The biaxial strain in the (001) plane required for ZrHf4Pb5O15 (Cmm2) to have a density of 9.307 g/cm³, within a tolerance of 0.010 g/cm³, is found through a series of PBE calculations in Quantum ESPRESSO. Runs can be carried out at -1, 0, +1 and +2 %, and at no other setting.

The first run, at 0 %, gives 9.404 g/cm³. Physical reasoning fixes the next step. The present value is too high, and stretching a crystal usually lowers its density, so the search continues with +1 %, giving 9.306 g/cm³. This value lies within the tolerance of the target, so the search stops here. An interpolation between the runs gives about +0.99 % for a value of precisely 9.307 g/cm³.